### The biaxial strain in the (001) plane required for a chosen in-plane stress in TiAlNi2 (Heusler)

Our task is to locate the biaxial strain in the (001) plane that brings the in-plane stress of TiAlNi2 (Heusler) to -2.9 GPa, within 0.3 GPa, by means of r2SCAN calculations in VASP 6.6.1. Runs may be carried out at -1.6, -0.8, +0.8 and +1.6 %, and at no other settings.

Starting at -0.8 %, we obtain -1.6 GPa. We know from physics that more stretching needs more tensile stress. With the present value too high, the appropriate next setting is -1.6 %, and the calculation there gives -3.0 GPa. This value is close enough to -2.9 GPa, and the search is complete after two runs. If the value is taken to vary linearly between the runs, the target of -2.9 GPa itself corresponds to about -1.543 %.